Which share of In replaced by Al gives In3AsP2 (Cm) a volume per atom of 26.22 Å³, within 0.30 Å³? Each run is a PET-MAD-S 1.6+D3(BJ) calculation in UPET. Runs are limited to 0, 33.3, 50, 83.3 and 100 %.

Run 1 at 83.3 % yields 21.83 Å³. This is too low, but one point gives no direction. Trying 50 %, which gives 23.47 Å³. Not far enough yet. 0 %, further on, yields 26.22 Å³. That is near enough to 26.22 Å³, so the search ends after three runs.